Searching crystals that contain niobium for a crystal of given formation energy

Which of 16 crystals that contain niobium has a formation energy of −2.51 eV/atom, within 0.10 eV/atom? The formation energy is computed one candidate at a time with OFR2 in VASP. The volume per atom of every candidate is already known from previous calculations:

| candidate | volume per atom (Å³) |
|---|---|
| Nb4C3N (Fmm2) | 11.29 |
| Nb3Sn (Pm-3n) | 18.30 |
| Nb2CrMo3 (R-3m) | 16.03 |
| NbGe2 (I4/mmm) | 16.06 |
| Nb4Co4SiGe3 (P-43m) | 14.86 |
| Ti3NbAl12 (Im-3m) | 15.39 |
| NbGe2 (P6_222) | 15.92 |
| NbMo2 (cubic Laves) | 16.86 |
| TaNb (R-3m) | 18.23 |
| Nb6AlSn (Pm-3) | 17.70 |
| Ba2NbAlO6 (Fm-3m) | 12.52 |
| TaNb5 (F-43m) | 18.29 |
| NbCr2 (cubic Laves) | 13.47 |
| NbGaO4 (P2/c) | 10.59 |
| HfNbSi (Ima2) | 17.02 |
| Nb4CN3 (Fmm2) | 10.90 |

Earlier results for crystals that contain niobium show that a larger volume per atom mostly goes with a higher formation energy, which guides the choice here. First candidate NbGe2 (P6_222), result −0.35 eV/atom. Too high. A smaller volume per atom should help, so NbGaO4 (10.59 Å³) comes next and yields −2.44 eV/atom. So this one matches −2.51 eV/atom, and the search ends here.